Calculations at the HSE06@PBE level in GPAW 26.7.0 were used to locate the biaxial strain in the (001) plane at which Si5GeN8 (I-4) attains a band gap of 5.10 eV, to within 0.01 eV. Structural relaxation preceded these calculations and was done with PBEsol. Runs can be carried out only at -0.8, 0, +0.8 and +1.6 %, with no intermediate settings.

The search starts at 0 % with a result of 5.15 eV. This exceeds the target, so a second run at -0.8 % was needed to see which way to proceed, and it gives 5.20 eV. According to a linear estimate from the last two runs, the target is reached at about +0.80 %. At +0.8 %, the closest available setting, we find 5.10 eV. This agrees with the target of 5.10 eV within the tolerance, and the search therefore ends here.

The following table gathers the complete set of runs from the preceding discussion, ordered as they were made.

| strain (%) | band gap (eV) |
|---|---|
| 0 | 5.15 |
| -0.8 | 5.20 |
| 0.8 | 5.10 |